### On the share of S replaced by Se required for a given volume per atom of YS (rock salt)

The question considered here is which share of S replaced by Se gives YS (rock salt) a volume per atom of 21.026 Å³, to within 0.100 Å³. It is answered with PET-OMAD-S calculations carried out in UPET. The set of settings at which calculations were possible is limited to 0, 25, 50, 75 and 100 %.

Calculated at 50 %, the value is 21.665 Å³. Being too high, the first value calls for a second run, since the appropriate direction cannot be inferred from one result. At 100 %, the value is 23.022 Å³.

On a linear estimate from the last two points, the target should be reached at roughly 26 %. At 25 %, the nearest setting available, the calculation gives 21.023 Å³. Since this agrees with the target of 21.026 Å³ to within the tolerance, the search concludes after three runs.